This search looks for the biaxial strain in its plane that gives Al5Ga3Te4Se4 (single layer) a minimum direct gap of 2.01 eV, with a tolerance of 0.02 eV. All runs use HSE06@PBE in GPAW. Before these calculations, all structures had been relaxed with PBEsol. The available settings are limited to -1.6, -0.8, 0, +0.8 and +1.6 %.

At 0 %, the first result is 1.92 eV. The value is below the target. To find the direction, a second run is made at −0.8 %, giving 1.84 eV.

A linear estimate points to roughly +0.90 %, so the next run is at the nearest setting, +0.8 %. It gives 2.00 eV. This lies within the tolerance of the target, so the search ends.

The runs described above are collected below in chronological order.

| strain (%) | minimum direct gap (eV) |
|---|---|
| 0 | 1.92 |
| −0.8 | 1.84 |
| 0.8 | 2.00 |